Target density of states near the Fermi level of Cu3AsS4 (P-43m): determination of the share of S replaced by Se

Target: a density of states near the Fermi level of 0.453 states/eV per atom for Cu3AsS4 (P-43m), within 0.004 states/eV per atom, set by share of S replaced by Se. Runs use LDA in CP2K 2026.2. The choice of setting is restricted to 0, 25, 50, 75 and 100 %.

The search begins at 75 %, giving 0.446 states/eV per atom. Since the result is too low and the direction is not yet known, a second run at 100 % follows, giving 0.455 states/eV per atom.

This meets the target within the tolerance, and no further runs are needed. Between the runs, interpolation gives 0.453 states/eV per atom at about 94.4 %.